**Screening of crystals of three elements for a target effective hole mass**

Among 12 crystals of three elements, a crystal with an effective hole mass of 1.7 mₑ ± 0.1 mₑ is sought. Candidates are calculated one by one with LAK in VASP 6.6.1. All structures had been relaxed with r2SCAN before these calculations.

Values of the minimum direct gap from earlier calculations are given for each candidate in the table below.

| candidate | minimum direct gap (eV) |
|---|---|
| Zn2SeS (P3m1) | 2.51 |
| HfTiO4 (P2_12_12) | 3.27 |
| Sc4AlN5 (Immm) | 1.39 |
| Si2Ge3Sn (Pmn2_1) | 0.51 |
| Cd5Te4S (R3m) | 0.87 |
| MnGeO3 (R-3) | 2.40 |
| Al5As4P (Imm2) | 2.14 |
| TaNbO5 (P2/m) | 2.37 |
| Nb8Ag2O21 (C2/m) | 2.13 |
| AlGa4Sb5 (R3m) | 0.75 |
| Mg2Cd3Te5 (R3m) | 1.77 |
| Sc4InN5 (I4/m) | 2.02 |

Earlier results for crystals of three elements show that those with a larger minimum direct gap mostly have a larger effective hole mass. This guides the choice of candidates. Starting with Sc4AlN5 gives 0.4 mₑ. The value is below the target. The next candidate, Zn2SeS, has a larger minimum direct gap (2.51 eV) and gives 0.4 mₑ. Since the result falls short of the target, the search turns to HfTiO4, whose minimum direct gap is larger, at 3.27 eV. Its result is 1.7 mₑ. This is within the tolerance of the target, so this crystal is the one sought.